In search of the right pressure: the volume per atom of Si3N4 (Fd-3m)

Using GFN1-xTB in tblite 0.8.0, I looked for the pressure at which the volume per atom of Si3N4 (Fd-3m) equals 8.827 Å³ to within 0.030 Å³. The settings available to me were limited to 0, 4, 8 and 16 GPa.

I started at 8 GPa and got 8.744 Å³. So far the value was too low. It is well established that pressure lowers the volume per atom, so the next setting to try was 0 GPa, and it gave 9.016 Å³. Fitting a straight line to the last two runs points to about 5.6 GPa. The nearest setting, 4 GPa, gives 8.874 Å³. In the end no setting did the job. 4 GPa and 8 GPa are neighbours in the range, and the target of 8.827 Å³ lies between their results, but neither lands within the tolerance. The closer of the two is 4 GPa, with 8.874 Å³. A straight line between them would reach the target at about 5.4 GPa.

For completeness, here are all the runs described above, in the order I made them.

| pressure (GPa) | volume per atom (Å³) |
|---|---|
| 8 | 8.744 |
| 0 | 9.016 |
| 4 | 8.874 |